In this section, 14 crystals that contain erbium were searched for one with a formation energy of -0.2545 eV/atom to within 0.0600 eV/atom. The runs were made one after another with PET-OMat-S in UPET.

For each candidate, the volume per atom was available from previous calculations, as the table shows.

| candidate | volume per atom (Å³) |
|---|---|
| ErScGaAu (F-43m) | 21.26 |
| ErTlSe2 (R-3m) | 29.06 |
| ErYCdHg (F-43m) | 25.73 |
| ErScC4 (Pmmm) | 9.93 |
| ErNbMo4 (F-43m) | 18.34 |
| ErNiSb (half-Heusler) | 20.92 |
| ErAs (rock salt) | 24.04 |
| ErYCdAg (F-43m) | 24.88 |
| ErYCu2 (Heusler) | 20.51 |
| ErY3Ni4Sb4 (P-43m) | 21.27 |
| ErYInCd (F-43m) | 26.04 |
| ErNi2B2C (I4/mmm) | 10.70 |
| ErAg4Re (F-43m) | 18.95 |
| ErNi4Re (F-43m) | 13.48 |

The selection was guided by earlier results for crystals that contain erbium, in which the formation energy was mostly lower where the volume per atom was larger.

For ErTlSe2, the first candidate, the formation energy was -1.3827 eV/atom. Too low a value led to ErNbMo4, whose volume per atom of 18.34 Å³ was smaller. The calculation gave 0.0609 eV/atom. A straight line through the two most recent results met the target at a volume per atom of about 20.68 Å³. Since ErYCu2 came nearest with 20.51 Å³, it was taken next and gave -0.2643 eV/atom. The crystal examined last was accordingly the one being looked for.